The task: find the biaxial strain in the (001) plane that gives ZnPt (P4/mmm) a volume per atom of 14.46 Å³, within 0.02 Å³. We use PBE in CP2K 2026.2. Only the settings -3.6, -2.4, -1.2 and 0 % are available for a run, and the search stays within them.

At 0 %, the first calculation yields 14.68 Å³. So far the value is too high. We know that stretching a crystal usually gives it more volume. This points to −1.2 % as the next setting, and it yields 14.58 Å³.

A straight line through the last two runs reaches the target at about −2.6 %. The nearest available setting is −2.4 %, and it gives 14.45 Å³. This lies within the tolerance, so the search stops after three runs.

We now gather the runs described so far into one table, keeping the order in which they are carried out.

| strain (%) | volume per atom (Å³) |
|---|---|
| 0 | 14.68 |
| −1.2 | 14.58 |
| −2.4 | 14.45 |